This search targets a mean nearest-neighbour distance of 2.2545 Å, within 0.0010 Å, for Al2Ga2B3As7 (I-4m2), varying the strain along [100] under uniaxial stress. All runs use PET-MAD-S 1.6 in UPET. Runs can be performed at -2.4, -1.2, 0, +1.2 and +2.4 %, and at no other setting.

At -2.4 %, the first run yields 2.2381 Å.

It is known that stretching a crystal usually moves its atoms apart. As the value was too low, the search moved to 0 %, and the result was 2.2543 Å. The deviation from the target is within the tolerance. The search therefore ends.